### Finding the share of Se replaced by S that gives InCuSe2 (I-42d) a chosen mean nearest-neighbour distance

For InCuSe2 (I-42d), the mean nearest-neighbour distance should reach 2.3885 Å, within 0.0040 Å. The task is to find the share of Se replaced by S at which this happens. Each run is an HSE06 calculation in the unnamed plane-wave code. Runs are possible only at the following settings: 0, 25, 50, 75 and 100 %.

At 0 %, the first run gives 2.4922 Å. A value above the target at the end of the range leaves only one direction open. The run with 50 % comes next and gives 2.4015 Å. The last step was in the right direction. More of the same change is needed. The run at 100 % gives 2.3783 Å. A straight line through the last two runs reaches the target at about 78 %. The nearest available setting is 75 %. It gives 2.3895 Å. The target of 2.3885 Å is met within the tolerance. The search took four runs.

The following table gives each run in the order of calculation.

| share replaced (%) | mean nearest-neighbour distance (Å) |
|---|---|
| 0 | 2.4922 |
| 50 | 2.4015 |
| 100 | 2.3783 |
| 75 | 2.3895 |